At what thickness of a film with (110) faces is the surface energy of AlPt (P4/mmm) equal to 0.813 J/m², within 0.004 J/m²? MACE-MPA-0 calculations in MACE give the answer. Runs are possible only at the following settings: 4.5, 9, 13.5 and 18.1 Å.

The first run, at 9 Å, gives 0.833 J/m².

The result is too high, and a single run cannot tell which way to move. At 13.5 Å it is 0.824 J/m².

The last step went the right way but not far enough. At 18.1 Å, further on, the result is 0.814 J/m².

The result lies within the tolerance, so no further run is needed.